Value of biaxial strain in the (0001) plane giving a required mean nearest-neighbour distance for In3Te4 (R-3m)

Which biaxial strain in the (0001) plane gives In3Te4 (R-3m) a mean nearest-neighbour distance of 2.9499 Å, within 0.0010 Å? This is determined with PBE+D3(BJ) in VASP. No settings other than 0, +0.8, +1.6 and +2.4 % are available for runs.

First run at +0.8 %: 2.9584 Å. The current value is too high. It is known that stretching a crystal usually moves its atoms apart. The next setting is therefore 0 %, giving 2.9496 Å. This is within the tolerance. The search is complete after two runs.